For GaSb (zinc blende), the shear strain between [110] and [001] was sought at which the calculated band gap equals 0.309 eV within 0.020 eV. All runs used r2SCAN in VASP. At 0, +2.25, +4.5 and +6.75 %, and at no other setting, runs could be performed.

A value of 0.394 eV is obtained in the first run, at 0 %.
The first run was made at one end of the available range, and its result was too high. Only settings on one side of it therefore remain, and the next run uses +4.5 %, which gives 0.210 eV.
The linear estimate based on the last two runs is about +2.1 %. Running at the nearest available setting, +2.25 %, yields 0.308 eV.
With this value inside the tolerance, the search is complete.

For reference, the runs discussed above are summarized below in chronological order.

\begin{tabular}{lr}
\hline
strain (\%) & band gap (eV) \\
\hline
0 & 0.394 \\
4.5 & 0.210 \\
2.25 & 0.308 \\
\hline
\end{tabular}